**Minimum direct gap of CaBe2As2 (P-3m1) as a function of strain along [0001] under uniaxial stress**

This section searches for the strain along [0001] under uniaxial stress that gives CaBe2As2 (P-3m1) a minimum direct gap of 1.323 eV, with a tolerance of 0.030 eV. All runs use PBEsol, as implemented in GPAW. Calculations are available only at -2, -1, 0, +1 and +2 %.

The search begins at +2 %, with a result of 1.075 eV.

The value from the first run, at the end of the range, is too low. The search therefore continues on the one remaining side with +1 %, which yields 1.206 eV.

A linear estimate from the last two runs places the target near +0.1 %. The closest setting that can be run is 0 %, and it gives 1.337 eV.

This run is within the tolerance, and the search concludes after three runs.